## Identification of a crystal with a given Debye temperature among crystals of space group P4/mbm

The aim was to identify, among 12 crystals of space group P4/mbm, a crystal whose Debye temperature equals 713.58 K to within 20.00 K. Calculations at the PBEsol level were run with VASP 6.6.1 for one candidate at a time.

Values of volume per atom from earlier calculations are collected below for all candidates.

\begin{tabular}{lr}
\hline
candidate & volume per atom (Å³) \\
\hline
Ta3Be2 & 13.825 \\
CsPbI3 & 47.163 \\
ScB2C2 & 8.892 \\
SrZrO3 & 13.787 \\
LiLa2Rh2 & 22.123 \\
SrTiO3 & 11.826 \\
LiTaO3 & 11.314 \\
Ti2IrSi2 & 14.385 \\
Ta3Ga2 & 16.202 \\
Ga2Mo3 & 14.909 \\
Ti2PdSi2 & 14.483 \\
Ti2RuSi2 & 14.283 \\
\hline
\end{tabular}

The selection is guided by earlier results for crystals of space group P4/mbm, in which a larger volume per atom mostly went with a lower Debye temperature.

Ta3Be2 was calculated first, yielding a Debye temperature of 394.51 K.

Since the last result was too low, a candidate with a smaller volume per atom was taken. For LiTaO3 (11.314 Å³), 576.81 K was obtained.

A linear estimate from the last two results indicated a volume per atom of about 9.430 Å³. The nearest remaining candidate, ScB2C2 (8.892 Å³), yielded 942.03 K.

The search was ended without a match. From the results obtained so far and the rule by which the search was guided, the volume per atom of the wanted crystal is expected to lie between 8.892 Å³ and 11.314 Å³, but none of the untried candidates falls in that interval. The closest result was obtained for LiTaO3, with 576.81 K.